Calculations with UPET 0.3.1 at the PET-OMat-S+D3(BJ) level are used to find the strain along [111] under uniaxial stress at which InP (zinc blende) has a minimum optical phonon frequency of 289.81 cm⁻¹ ± 0.50 cm⁻¹. Calculations are available only at -2, -1, +1 and +2 %.

A first calculation at -2 % gives 299.76 cm⁻¹. Result of the first run, at an extreme setting: too high. Settings on one side are therefore excluded, and -1 % is run next. It gives 298.03 cm⁻¹. The value moved toward the target but did not reach it, so +2 % is tried next. It gives 290.10 cm⁻¹. With 290.10 cm⁻¹ at +2 %, the target of 289.81 cm⁻¹ is met after three runs.